**Searching crystals that contain tantalum for a wanted formation energy**

Take 11 crystals that contain tantalum. We look for a formation energy of -0.34 eV/atom, with a tolerance of 0.03 eV/atom. We calculate one crystal after another with PET-OMat-S in UPET. From earlier calculations, we already know the mean nearest-neighbour distance of each candidate. Here they are.

```
candidate  structure  mean nearest-neighbour distance (Å)
Ti2TaSiC2       P3m1                               2.2325
TaW12Mo          P-1                               2.7502
TaNb2Ru9        Cmmm                               2.7552
Ta2W3MoC6         Cm                               2.2128
Ta2WMoP4        P3m1                               2.4935
TaVSe4          Cmmm                               2.5055
TaW2Si6         Fmmm                               2.6393
Zr3Ta3Pb4       Amm2                               2.9136
Ta3N5           Cmcm                               2.0052
ZrTaSi2       Pmc2_1                               2.5541
TaVH              Cm                               1.8502
```

For crystals that contain tantalum, a larger mean nearest-neighbour distance mostly goes with a higher formation energy. That is what earlier results show. So it guides which candidate we pick. Take Ti2TaSiC2 first. It gives -0.81 eV/atom. The value is below the target. Next comes a crystal with a larger mean nearest-neighbour distance: TaW2Si6, at 2.6393 Å. Its result is -0.35 eV/atom. This is close enough to -0.34 eV/atom. So this crystal is the one we wanted.